This search concerns ZrHfS4 (P-3m1). We want its mean nearest-neighbour distance to come to 2.5872 Å, within 0.0020 Å, by choosing the biaxial strain in the (0001) plane. Each setting is calculated with r2SCAN+rVV10 in VASP. Only a fixed set of settings is available. These are 0, +1.5, +3 and +4.5 %.

We start at 0 %. The result is 2.5515 Å. So far the result is too low. Since stretching a crystal usually moves its atoms apart, we move to +3 %. The result is 2.5760 Å. By a straight line through the last two points, the target lies at about +4.4 %. We run at +4.5 %, the nearest setting. This gives 2.5886 Å. The tolerance is met. The search took three runs in total.